Which of 8 films that contain indium has an electron affinity of 3.986 eV, within 0.050 eV? We calculate the electron affinity for one candidate at a time, with r2SCAN in GPAW. Earlier work gives us the band gap for all candidates. The table collects them.

| candidate | crystal structure | film | band gap (eV) |
|---|---|---|---|
| Ga2InAs3(010) | Imm2 | 6.2 Å | 0.4 |
| InN(11-20) | wurtzite | 7.1 Å | 0.7 |
| InSb(110) | zinc blende | 9.2 Å | 1.0 |
| GaInSb2(11-20) | R3m | 4.5 Å | 1.3 |
| KInS2(11-20) | R-3m | 3.9 Å | 3.2 |
| InCuSeS(010) | Cc | 11.9 Å | 0.8 |
| GaInS3(11-20) | R3c | 9.5 Å | 1.5 |
| AlIn2As3(100) | I-4m2 | 4.2 Å | 1.9 |

For films that contain indium, earlier results link the two properties: when the band gap is larger, the electron affinity is mostly smaller. We choose candidates with this in mind.

1. First we calculate Ga2InAs3(010). We get 4.849 eV.
2. This is too high. So we pick a crystal with a larger band gap: GaInSb2(11-20), with 1.3 eV. It gives 3.777 eV.
3. We draw a straight line through the last two points. It predicts the target near a band gap of 1.1 eV. The closest remaining candidate is InSb(110) (1.0 eV). Its result is 3.803 eV.
4. Below the target. Next comes InCuSeS(010), with a smaller band gap of 0.8 eV. It gives 4.370 eV.

The search ends here without a match. The results so far and the search rule place the wanted band gap between 0.8 eV and 1.0 eV. No untried candidate falls in that range. The closest result is that of InSb(110), with 3.803 eV.